This section determines the strain along [100] under uniaxial stress required for SiC3 (Imm2) to reach a volume per atom of 8.22 Å³ within 0.01 Å³. All runs were performed in UPET at the PET-OMat-S level. Only the settings 0, +1, +2 and +3 % can be used for the runs.

The first setting tested was +3 %, giving 8.34 Å³. It is known that stretching a crystal usually gives it more volume. Because the current value is too high, +2 % was chosen next, and it yielded 8.27 Å³. A straight line through the last two runs reaches the target at about +1.3 %. The nearest available setting, +1 %, gave 8.21 Å³. With 8.21 Å³ at +1 %, the target is met, and the search ends after three runs.